The aim is to locate the pressure for which the lattice parameter a of BaZrAl2O6 (R32) comes to 5.3382 Å within 0.0020 Å, using rigid-ion Morse in LAMMPS. Keep in mind that the available settings are limited to 0, 1.5, 3 and 4.5 GPa.

The search begins at 0 GPa, which gives 5.3522 Å. Because pressure usually shortens the lattice parameters, a result that is too high points toward 3 GPa. Running that setting gives 5.3275 Å. A straight line through the last two runs reaches the target at about 1.7 GPa. The nearest available setting is 1.5 GPa, which gives 5.3396 Å. That is within the tolerance of the target, so the search stops here.